For MnFeSeS (single layer), we want a maximum atomic spin moment of 0.87 μB (within 0.01 μB) and ask which strain along the line at right angles to a shortest lattice vector under uniaxial stress gives it. Calculations with LDA in PySCF were used to find out. The structures we used were relaxed beforehand with a different method, PBEsol. Only the settings -2.4, 0, +1.2 and +2.4 % were possible for the runs.

At +2.4 %, the result is 1.17 μB. The value from the first run, at the extreme setting, was too high. With only one direction left to go, we moved on to 0 %. This run gave 1.09 μB.

The direction was right but the step too short. At −2.4 %, further along, the result is 0.87 μB. That lies within the tolerance of the target, so no more runs are needed.